Which of 12 gallium-doped crystals that contain oxygen has a substitution energy of 2.617 eV, within 0.100 eV? The substitution energy is calculated with MACE-MPA-0+D3(BJ) in MACE, one candidate at a time. Values of change in volume per atom from earlier calculations are available for all candidates and are shown in the following table.

| candidate | crystal structure | defect | change in volume (%) |
|---|---|---|---|
| Mg2TiSiO6 | R3 | Ga-doped, cell of 40 atoms | 2.5 |
| TiSnO4 | I-4m2 | Ga-doped, cell of 30 atoms | -1.1 |
| ZnGeO3 | Pnma | Ga-doped, cell of 40 atoms | 0.6 |
| SiGeO4 | I4_1md | Ga-doped, cell of 36 atoms | 0.2 |
| Si3GeO8 | Cmmm | Ga-doped, cell of 24 atoms | 2.7 |
| ZnN2O6 | Pa-3 | Ga-doped, cell of 36 atoms | 0.0 |
| MgZn7O8 | Amm2 | Ga-doped, cell of 32 atoms | 0.1 |
| AlInCdO4 | R3m | Ga-doped, cell of 28 atoms | 1.2 |
| Mg3ZnO4 | P4/mmm | Ga-doped, cell of 32 atoms | 0.9 |
| ZnAl2SiO6 | P-3m1 | Ga-doped, cell of 40 atoms | 0.1 |
| MgAl2SiO6 | P-3m1 | Ga-doped, cell of 40 atoms | -0.8 |
| MgO | wurtzite | Ga-doped, cell of 36 atoms | 1.0 |

Earlier results show a trend for gallium-doped crystals that contain oxygen. Those whose change in volume per atom is larger mostly have a higher substitution energy, and this guides the selection. Candidate 1, Ga-doped TiSnO4, yields 0.614 eV. Too low. Next is Ga-doped Mg3ZnO4, whose change in volume per atom is larger at 0.9 %. Result: 1.015 eV. Since the value is below the target, the next candidate has a larger change in volume per atom: Ga-doped Mg2TiSiO6 at 2.5 %, giving 3.382 eV. That is too high, so a crystal with a smaller change in volume per atom comes next: Ga-doped AlInCdO4, with a change in volume per atom of 1.2 %. It gives 2.605 eV. This is the crystal the search was looking for.